### Which of the crystals of space group Imm2 that contain carbon has the wanted Young's modulus

The task: among 12 crystals of space group Imm2 that contain carbon, find one with a Young's modulus of 211.1 GPa, within 10.0 GPa. Each candidate is calculated in turn with PET-OMAD-S in UPET 0.3.1. Each candidate has a known volume per atom. These values come from earlier calculations and are listed below.

```
candidate,volume per atom (Å³)
Si4Ge3SnC2,17.200
Hf2TaNbC4,11.539
Si4Ge2SnC3,14.915
Ta4NbWC2N4,11.358
TaMoC2,10.719
TiRuMo2C2,11.933
Si7C3,13.539
Zr2Hf2CN3,11.796
Hf4NbC3N2,11.667
Si3Ge4Sn2C,21.159
Ti2VCN2,9.166
LiCuB2C2,8.107
```

The choice is guided by earlier results. In crystals of space group Imm2 that contain carbon, a larger volume per atom mostly comes with a lower Young's modulus. Candidate one is Si4Ge2SnC3. Its calculated Young's modulus is 178.6 GPa. This falls short. A smaller volume per atom should help, so Si7C3 is tried. Its volume per atom is 13.539 Å³, its result 212.2 GPa. The result matches 211.1 GPa within the tolerance. The search among the crystals stops here.